Using revPBE in GPAW 26.7.0, candidates from 15 crystals of space group Pmm2 are calculated one after another to find a band gap of 4.07 eV, within 0.20 eV. All calculations start from structures previously relaxed with r2SCAN. The table below lists the mean atomic mass, already known, for each candidate.

```
candidate  mean atomic mass (u)
BaHf2SnO6                 70.90
NbPtIrMo5                119.99
KScZr2O6                  36.25
KLaZr2O6                  45.64
ZrNbV2Si4                 49.79
Ta5NbPtIr                173.12
NbPtIrW5                 174.93
TiMo                      71.91
ZrHf2GeO8                 54.07
Pb2TeS                   143.51
BaCaHf2O6                 63.04
Pb2SeS                   131.36
MgPbSeS                   85.63
KLuZr2O6                  49.25
MgSnSeS                   63.51
```

In earlier results for crystals of space group Pmm2, the band gap is mostly smaller where the mean atomic mass is higher. This is used to choose the next candidate.

For BaHf2SnO6, the first candidate, the band gap comes out as 3.26 eV. Too low. Next comes KLuZr2O6, whose mean atomic mass is lower, at 49.25 u, and its result is 3.88 eV. This crystal is the one the search was looking for, found after two runs.